## Tuning the band gap of LaYSc2O6 (I-42m) by biaxial strain in the (110) plane

This section asks which biaxial strain in the (110) plane gives LaYSc2O6 (I-42m) a band gap of 3.107 eV, within 0.020 eV, and answers it with LDA calculations in CP2K 2026.2. Calculations can be done at 0, +0.5, +1 and +1.5 % and at no other setting.

Starting at +0.5 %, the result is 3.059 eV. Too low as it stands, the result leaves the direction open, so a second run is made at +1 %, giving 2.985 eV. By a linear estimate from the last two runs, the target lies at about +0.18 %. The next run is at 0 %, the nearest available setting, and gives 3.138 eV. The search ends without a setting within the tolerance. Between 0 % and +0.5 %, which are adjacent, the result crosses 3.107 eV, and 0 % comes closest with 3.138 eV. Interpolating linearly between them gives roughly +0.20 %.